Calculations with PET-OMat-S in UPET are used to establish the pressure that gives Si2Ge3Sn3 (Cm) a mean nearest-neighbour distance of 2.4670 Å, to within 0.0030 Å. Only the settings 0, 1.5, 3 and 4.5 GPa can be used for runs.

Starting at 0 GPa, the calculation yields 2.5262 Å. A value that is too high has been obtained up to this point. Given that pressure usually brings the atoms closer together, the next run is made at 3 GPa. The result is 2.4835 Å.

A straight line through the last two runs reaches the target at about 4.2 GPa. The nearest available setting, 4.5 GPa, gives 2.4653 Å. With 2.4653 Å at 4.5 GPa, the result lies within the tolerance, and the search ends after three runs.